This entry tracks a search for the share of S replaced by Se that brings the volume per atom of Ta3S4 (C2/m) to 19.89 Å³, within 0.10 Å³, using MACE-MPA-0 calculations in MACE. Calculations are available only at the following settings: 0, 25, 50, 75 and 100 %.

Starting from 50 %, the first result is 18.50 Å³.
The result lies below the target. To learn which way to move, a second run was made at 0 %, and it gives 17.35 Å³.
That moved away from the target. Going the other way, to 75 %, gives 19.08 Å³.
Still short of the target, though in the right direction. A run further along, at 100 %, yields 19.88 Å³.
The search is finished: the result lies within the tolerance, reached in four runs.

The following table gathers the runs described above, listed in the sequence in which they were made.

| share replaced (%) | volume per atom (Å³) |
|---|---|
| 50 | 18.50 |
| 0 | 17.35 |
| 75 | 19.08 |
| 100 | 19.88 |